This section determines the pressure at which GaAs (Pm-3n) attains a density of 4.41 g/cm³, with a tolerance of 0.02 g/cm³. All runs use PBEsol in the unnamed plane-wave code. The settings open to calculation are -2, -1, 0, 0.3, 0.7, 1.5, 3, 5, 7.5 and 10 GPa.

At 0 GPa, the calculation yields 4.23 g/cm³. The value so far is too low. It is known that pressure raises the density. The next setting is therefore 0.7 GPa, on the side this points to. It gives 4.29 g/cm³.

The last two runs define a straight line. It meets the target at roughly 2.10 GPa, so the next run is at 1.5 GPa. The value is 4.35 g/cm³. By a linear estimate, the target lies at about 2.30 GPa. The closest setting we can use is 3 GPa, which gives 4.46 g/cm³. The settings 1.5 GPa and 3 GPa are neighbours in the list of those available. The target of 4.41 g/cm³ lies between their results. Neither result falls within the tolerance. The closer of the two is 3 GPa, with 4.46 g/cm³. A straight line between the two results reaches the target at about 2.32 GPa.